### Finding the share of Pd replaced by In at which NiPd (R-3m) has the desired lattice parameter a

For NiPd (R-3m), the share of Pd replaced by In is sought at which the lattice parameter a equals 2.661 Å to within 0.002 Å. The calculations use PBEsol in VASP. Runs can be carried out at the following settings only: 0, 6.25, 12.5 and 25 %.

At 25 %, the first calculation yields 2.682 Å. The first value, obtained at the extreme setting, exceeds the target. Only one side is left open, and the next run, with 6.25 %, gives 2.660 Å. This value meets the tolerance, and no further runs are needed. By interpolation between the runs, the exact value of 2.661 Å corresponds to about 7.10 %.